A screen of crystals of space group C2 for a target band gap

Candidates are calculated one after another until one has a band gap of 3.76 eV, within 0.20 eV. The pool holds 12 crystals of space group C2. The method is PBE in GPAW 26.7.0 with local orbitals. These calculations start from structures relaxed with r2SCAN.

The table gives the known mean atomic mass for every candidate.

```
candidate	mean atomic mass (u)
ZrTi3Si4Ge4	53.14
YScSi2O7	27.46
SiGeSn2O8	38.84
YInSi2O7	33.81
SiGe3O8	31.16
Ti3TaSi4Ge4	60.62
AuPdSn4Bi4	161.41
TiSn2O6	42.36
SiSn3O8	42.68
SiGe2SnO8	35.00
HfTi3Si4Ge4	60.41
Ti3NbSi4Ge4	53.28
```

For crystals of space group C2, the mean atomic mass and the band gap tend to move in opposite directions. A higher mean atomic mass usually means a smaller band gap. The search uses this pattern.

1. First, AuPdSn4Bi4 is calculated. It gives 0.00 eV.
2. This is below the target. The next candidate should have a lower mean atomic mass. The choice is Ti3TaSi4Ge4 (60.62 u), which gives 0.00 eV.
3. A result that is too low calls for a lower mean atomic mass. The candidate YScSi2O7 has 27.46 u. It yields 4.56 eV.
4. The linear estimate from the last two results is a mean atomic mass of roughly 33.28 u. YInSi2O7, with 33.81 u, is the closest of those left, and its result is 3.65 eV.

This is the crystal sought. The search stops after four runs.